We search 10 crystals of space group I-4m2 that contain sulfur for one with a Young's modulus of 73 GPa to within 1 GPa. Candidates are calculated one after another using MACE-MPA-0 in MACE 0.3.16.

The mean nearest-neighbour distance of each candidate is known from earlier calculations and is listed in the following table.

```
candidate  mean nearest-neighbour distance (Å)
Ga2CuPS2                                 2.336
Mg2MnS3                                  2.449
Cd3Se2S                                  2.642
MgZn4S5                                  2.372
Cd3Te2S                                  2.741
Hg3Te2S                                  2.765
Zn3Se2S                                  2.432
Mg3Te2S                                  2.668
Mg3Se2S                                  2.544
MgHg4S5                                  2.562
```

The choice of the next candidate follows a tendency seen in earlier results for crystals of space group I-4m2 that contain sulfur, where a larger mean nearest-neighbour distance mostly goes with a lower Young's modulus.

1. The search begins with Mg3Se2S. Its Young's modulus is 49 GPa.
2. Because this is too low, the search moves to Ga2CuPS2, a crystal with a smaller mean nearest-neighbour distance of 2.336 Å. Its result is 82 GPa.
3. A linear estimate from the last two results places the target near a mean nearest-neighbour distance of 2.393 Å. The closest remaining candidate is MgZn4S5 (2.372 Å), which yields 73 GPa.

The search thus ends with this crystal, which meets the target within the tolerance.